Calculations with PBE+D3(BJ) in VASP were run to find the biaxial strain in the (0001) plane that brings the in-plane stress of Nb2TeSe3 (P3m1) to -1.62 GPa, within 0.40 GPa. Only the following settings are available for the runs: -2, -1, +1 and +2 %.

Starting at +2 %, the calculation yields 3.17 GPa. It is known that more stretching needs more tensile stress. As the current value is too high, the next setting is +1 %, and it gives 1.68 GPa. From a linear estimate through the last two runs, the target lies at about -1.2 %. The closest setting, -1 %, gives -1.86 GPa. Since the result falls within the tolerance of the target, the search ends.